One candidate at a time, PBE+D3 calculations in CP2K 2026.2 give the maximum zone-centre phonon frequency without LO shift of 9 crystals of space group P3m1, until one reaches 1270.4 cm⁻¹ within 10.0 cm⁻¹.

The table lists the mean nearest-neighbour distance of the candidates, taken from earlier calculations.

\begin{tabular}{lr}
\hline
candidate & mean nearest-neighbour distance (Å) \\
\hline
CdZnS2 & 2.392 \\
Al4TeSeS2 & 2.448 \\
Al3AsP2 & 2.387 \\
AlTlAsP & 2.507 \\
In2SbP & 2.653 \\
In2SbAs & 2.721 \\
CaGaSnH & 2.163 \\
Cd2TeSe & 2.707 \\
Al2GePbI2 & 2.865 \\
\hline
\end{tabular}

Among crystals of space group P3m1, a larger mean nearest-neighbour distance has mostly gone with a lower maximum zone-centre phonon frequency without LO shift in earlier results. The search uses this as a guide. We start with In2SbAs, which gives 201.3 cm⁻¹. To raise the result, CaGaSnH is chosen for its smaller mean nearest-neighbour distance of 2.163 Å. It gives 1268.7 cm⁻¹. The result meets the target of 1270.4 cm⁻¹ within tolerance, and the search ends with this crystal after two runs.